### Target density for Nb2MoO8 (Cmm2): search over biaxial strain in the (001) plane

This search targets a density of 4.35 g/cm³, within 0.01 g/cm³, for Nb2MoO8 (Cmm2), varying the biaxial strain in the (001) plane. All runs use r2SCAN in VASP. Runs can be performed at 0, +1, +2 and +3 %, and at no other setting.

A first calculation at 0 % gives 4.42 g/cm³. It is known that stretching a crystal usually lowers its density. As the value was too high, the search moved to +2 %, and the result was 4.28 g/cm³.

Linear estimation from the last two runs places the target near +1.0 %. The closest available setting, +1 %, gives 4.35 g/cm³. This is within the tolerance, and the search was stopped after three runs.